Out of 16 crystals that contain carbon we seek one whose density is 4.14 g/cm³ to within 0.40 g/cm³, computing the density for one candidate at a time with PBE in the unnamed plane-wave code.

For every candidate, the mean atomic mass is known in advance:

```
candidate  structure  mean atomic mass (u)
Nb2B3C        P6/mmm                  38.4
Be3CCl2        P-3m1                  18.3
KC             P-62m                  25.6
ScPdC4         F-43m                  33.2
Mg3ZnC          I4mm                  30.1
Ba2SnC6       P4/mmm                  51.7
WC            P6_3mc                  97.9
Co3C2          P-3m1                  40.2
Re2C3          Pm-3m                  81.7
Al3C2         P6/mmm                  21.0
Ti2C5         P6/mmm                  22.3
BC5            I-4m2                  11.8
CaYC2N2          P-1                  30.2
GaAuC2N2        C2/m                  53.1
Si4C          P6/mmm                  24.9
Nb4C           F-43m                  76.7
```

Earlier results for crystals that contain carbon show that those with a higher mean atomic mass mostly have a higher density. This guides the choice of the next candidate.

The first run is for Si4C and gives 2.54 g/cm³. The result lies below the target, which points to a higher mean atomic mass. The next candidate is Nb2B3C, with 38.4 u, and it gives 3.91 g/cm³. This crystal is the one that was looked for, so the search ends here.